Target: a volume per atom of 9.62 Å³ within 0.40 Å³, among 11 crystals of space group Immm. Each candidate was calculated individually with PET-OMAD-S using UPET.

Known values of the mean atomic mass for the candidates are as follows.

| candidate | mean atomic mass (u) |
|---|---|
| SnPb3O8 | 72 |
| SiPb3O8 | 65 |
| ZrTi4N5 | 35 |
| Ti3C2N | 30 |
| YAl2N3 | 31 |
| Hf2GeO6 | 58 |
| CuAu3Sn2 | 149 |
| CuAg3Sn2 | 104 |
| Ag2Au3 | 161 |
| GePb3O8 | 69 |
| La3SeS2 | 93 |

The choice of candidates relied on earlier results for crystals of space group Immm, in which the volume per atom is mostly larger where the mean atomic mass is higher.

For CuAu3Sn2, the first candidate, the calculated volume per atom is 18.77 Å³. Too high. Moving to a lower mean atomic mass, the next candidate is GePb3O8 (69 u), which yields 13.00 Å³. This is above the target, so a crystal with a lower mean atomic mass was chosen next: ZrTi4N5, whose mean atomic mass is 35 u. It gives 9.83 Å³. This crystal meets the criterion, and the search stops here.